We looked for a crystal among 8 crystals that contain zirconium whose density of states at the Fermi level is 0.37 states/eV per atom, within 0.03 states/eV per atom, calculating one candidate at a time using LDA in GPAW 26.7.0. For each candidate the mean atomic mass is already known. It is listed here.

| candidate | structure | mean atomic mass (u) |
|---|---|---|
| ZrCl | zinc blende | 63.34 |
| ZrCl | wurtzite | 63.34 |
| ZrCl | R-3m | 63.34 |
| ZrN | zinc blende | 52.62 |
| ZrN | rock salt | 52.62 |
| Sr2ZrNbS2O4 | I4/m | 48.75 |
| ZrN | NiAs type | 52.62 |
| ZrNbN2 | P4/mmm | 53.04 |

The choice is guided by earlier results for crystals that contain zirconium. In these, crystals with a higher mean atomic mass mostly also have a higher density of states at the Fermi level.

1. First in line is ZrCl (wurtzite). Its density of states at the Fermi level is 1.19 states/eV per atom.
2. The result lies above the target. We therefore moved to a lower mean atomic mass and tried ZrN (zinc blende) (52.62 u), which gives 0.35 states/eV per atom.

So this is the crystal we were after, and no further candidates need checking.